### Target ionisation energy within sheets that contain hafnium

Among 9 sheets that contain hafnium, one with an ionisation energy of 6.213 eV within 0.050 eV is sought. r2SCAN+D3(BJ) calculations in VASP, one candidate at a time. The mean nearest-neighbour distance of the candidates, from earlier calculations:

```
candidate            form  mean nearest-neighbour distance (Å)
ZrHf3Se8     single layer                                2.667
Hf2TiS6      single layer                                2.476
Hf2TeSeS2        2 layers                                2.611
ZrHf3Se3S5   single layer                                2.570
Hf3SeS5          2 layers                                2.548
HfS3             2 layers                                2.322
HfTiS4           2 layers                                2.449
Zr2Hf3S10        2 layers                                2.541
Hf3Te2Se2S2      2 layers                                2.629
```

In earlier results for sheets that contain hafnium, mean nearest-neighbour distances and ionisation energies mostly move in opposite directions: a larger mean nearest-neighbour distance usually means a lower ionisation energy. This guides the choice.

First candidate: Hf2TeSeS2, 5.169 eV. Since the target is undershot, the next candidate is Hf2TiS6, whose mean nearest-neighbour distance is smaller at 2.476 Å, and it returns 6.502 eV. A straight line through the last two results puts the target at a mean nearest-neighbour distance of about 2.505 Å. Nearest among those left is Zr2Hf3S10 (2.541 Å), giving 6.712 eV. Against the rule of thumb, the result for Zr2Hf3S10 moved away from the target. Mean nearest-neighbour distance alone does not decide it. Search continues. Since the value is too high, I move to ZrHf3Se3S5, whose mean nearest-neighbour distance is larger at 2.570 Å. The result is 6.232 eV. This crystal is the one looked for, and the search ends here.